**Target strain normal to the plane for MgZnO2 (P3m1) and the biaxial strain in the (0001) plane that yields it**

Search for MgZnO2 (P3m1): at what biaxial strain in the (0001) plane is the strain normal to the plane equal to −0.94 %, within 0.20 %? Each run is a PBEsol calculation in VASP 6.6.1. Runs are available only at -1.5, -0.75, +0.75 and +1.5 %.

The search starts at +1.5 %. The result is −1.91 %. The value so far is too low. Since a crystal that is stretched in a plane usually gets thinner across it, the next setting is −0.75 %. It gives 0.84 %. A straight line through the last two runs reaches the target at about +0.71 %. The nearest setting available is +0.75 %. It gives −0.89 %. This meets the target of −0.94 %. No further runs.